### Tuning the density of Sr2TiNbO6 (I4/m) by strain along [100] under uniaxial stress

The target is a density of 5.565 g/cm³ for Sr2TiNbO6 (I4/m), with an accepted deviation of 0.005 g/cm³. The required strain along [100] under uniaxial stress is found from a series of PBEsol calculations in VASP. No setting other than -2, -1, 0, +1 and +2 % can be used in a run.

A first calculation at 0 % yields 5.535 g/cm³. The next setting is -1 %, since the value so far is too low and stretching a crystal usually lowers its density. The run with -1 % returns 5.562 g/cm³. This is within the tolerance around the target of 5.565 g/cm³, and the search is ended after two runs.